### Finding a chosen surface energy among films with (110) faces

Using VASP 6.6.1 with PBEsol, the surface energy is calculated for one of 11 films with (110) faces after another, until one comes within 0.090 J/m² of 1.479 J/m². For each candidate, the mean nearest-neighbour distance is known from earlier calculations:

```
candidate,crystal structure,film,mean nearest-neighbour distance (Å)
AlCoCu(110),half-Heusler,3.9 Å,2.36
GaAgO2(110),I-42d,7.2 Å,1.90
Pb4Se3S(110),P4/mmm,12.1 Å,2.82
LiMg2Pt(110),Heusler,9.0 Å,2.69
ScTaFeRu(110),P4mm,4.4 Å,2.46
LiZn(110),CsCl type,6.4 Å,2.55
VNiP(110),half-Heusler,5.7 Å,2.28
CaCd(110),CsCl type,16.0 Å,3.22
Al2CoIr(110),P4/mmm,4.1 Å,2.46
HgS(110),zinc blende,8.3 Å,2.48
BeCo2Si(110),Heusler,5.6 Å,2.27
```

Earlier results for films with (110) faces show that those with a larger mean nearest-neighbour distance mostly have a lower surface energy, which helps guide the choice.

1. First up is LiMg2Pt(110), with a result of 1.086 J/m².
2. That is too low, so the next candidate has a smaller mean nearest-neighbour distance: LiZn(110), with 2.55 Å. It gives 0.829 J/m².
3. Against the rule of thumb, LiZn(110) ends up further from the target. Clearly the mean nearest-neighbour distance is not the only thing that matters here, so the search continues. Since the result is below the target, a crystal with a smaller mean nearest-neighbour distance comes next. VNiP(110), at 2.28 Å, gives 1.583 J/m².
4. The last two results, joined by a straight line, suggest a mean nearest-neighbour distance of about 2.32 Å. Next is therefore AlCoCu(110), at 2.36 Å, the nearest remaining candidate, giving 1.424 J/m².

This crystal is within the tolerance, and the search is complete.